Strain along [11-20] under uniaxial stress needed for a chosen minimum direct gap in InSe (P-6m2)

The question is which strain along [11-20] under uniaxial stress gives InSe (P-6m2) a minimum direct gap of 0.88 eV, within 0.01 eV. It was answered by calculations with mBEEF in VASP. Be aware that the structures were not relaxed with the same method. The relaxation was done earlier with HSE06+D3. Bear in mind that we can only look at 0, +1.2, +2.4 and +3.6 %, since those are the settings for which runs can be done here.

The first run, at +2.4 %, gives 0.79 eV. Too low so far, and one point is not enough to choose a direction. The second run, at +3.6 %, gives 0.70 eV.

A straight line through the last two runs reaches the target at about +1.2 %. The nearest available setting is +1.2 %, which gives 0.88 eV. The search is finished: the result lies within the tolerance, reached in three runs.